**Searching crystals of space group P2 for a target formation energy**

We have 10 crystals of space group P2 and want the one whose formation energy is -0.992 eV/atom, within 0.030 eV/atom. Each candidate gets its own PBE+D3(BJ) calculation in GPAW, one after another. Each candidate's mean atomic mass is already available, as listed here:

```
candidate	mean atomic mass (u)
YTaBr4Cl4	73
TiBr3Cl	65
HfTiI8	124
ScTa2BiSe8	104
HfVCl8	51
TiBr2Cl2	56
HfTiBr6Cl2	78
HfSnI8	131
ScNbCl8	42
ScTaCl8	51
```

Among earlier results for crystals of space group P2, those with a higher mean atomic mass mostly have a higher formation energy, so that is what guides the choice here. The first candidate is ScTa2BiSe8, with a formation energy of -0.807 eV/atom. We're above the target, so we pick YTaBr4Cl4, whose mean atomic mass of 73 u is lower. That gives -1.648 eV/atom. The value is too low. The next choice is therefore HfTiBr6Cl2, which has a higher mean atomic mass of 78 u, and its result is -1.597 eV/atom. If you put the results up on the board next to the rule that guided the search, they say the mean atomic mass of the crystal we are looking for ought to lie between 78 u and 104 u. When we check the candidates we have not tried yet, though, none of them lands in that range. The nearest result was -0.807 eV/atom, which came from ScTa2BiSe8.